We want the strain normal to the plane of Zr2HfTiO8 (Pm) to come to 1.1 %, give or take 0.2 %, and we look for the biaxial strain in the (001) plane that does this. Each run is a PBEsol calculation in VASP. Keep in mind that runs are possible only at -2.4, -1.2, +1.2 and +2.4 %.

We begin with -2.4 %, which gives 2.1 %. The current value is too high, and since a crystal that is stretched in a plane usually gets thinner across it, we choose +1.2 % for the next run. It yields -1.0 %. A straight line through the last two runs reaches the target at about -1.2 %. The nearest setting available is -1.2 %, and it gives 1.1 %. This is close enough to 1.1 %, so the search is complete after three runs.

Here are the runs from this section once more, in the order in which they were done.

```
strain (%),normal strain (%)
-2.4,2.1
1.2,-1.0
-1.2,1.1
```